**Matching a set effective electron mass within a group of crystals that contain zinc**

Among 13 crystals that contain zinc, one with an effective electron mass of 0.31 mₑ (tolerance 0.01 mₑ) is sought. Each candidate is calculated in turn with HSE06 in VASP 6.6.1.

Minimum direct gap for each candidate, from earlier calculations:

| candidate | structure | minimum direct gap (eV) |
|---|---|---|
| CsZnAs | P-6m2 | 1.1 |
| ZnPbP2 | I-42d | 0.6 |
| ZnGeO3 | R-3 | 4.6 |
| ZnBeTe2 | Pmc2_1 | 2.7 |
| ZnSe | zinc blende | 2.4 |
| ZnHgSeS | P3m1 | 1.2 |
| Mg2ZnCdSe4 | I-42m | 2.7 |
| ZnSiSbP | I2_12_12_1 | 1.1 |
| TiZnO3 | I4/mcm | 3.1 |
| CsZnP | P-6m2 | 1.5 |
| Na2ZnSnSe3S | Cm | 1.7 |
| ZnAlSbSe | R3m | 1.0 |
| ZnGeN2 | R-3m | 2.5 |

Guide: for crystals that contain zinc, earlier results show a larger effective electron mass mostly where the minimum direct gap is larger.

ZnHgSeS comes first and yields 0.10 mₑ.

Too low, hence TiZnO3, with minimum direct gap 3.1 eV, which is larger. It gives 0.33 mₑ.

Above the target, so a smaller minimum direct gap is needed: ZnBeTe2, at 2.7 eV, gives 0.31 mₑ.

This is the crystal sought. The search took three runs.